We want to find the strain along [001] under uniaxial stress at which B4AsPN2 (P1) has a volume per atom of 10.432 Å³, give or take 0.005 Å³. The runs use PBE in CP2K. Only the following settings are available for runs: -1, 0, +1 and +2 %.

To begin, we calculate at 0 %. The result is 10.367 Å³. The current result is too low. It is known that stretching a crystal usually gives it more volume, so the search continues with +2 %. This gives 10.430 Å³. The result falls within the tolerance, which completes the search.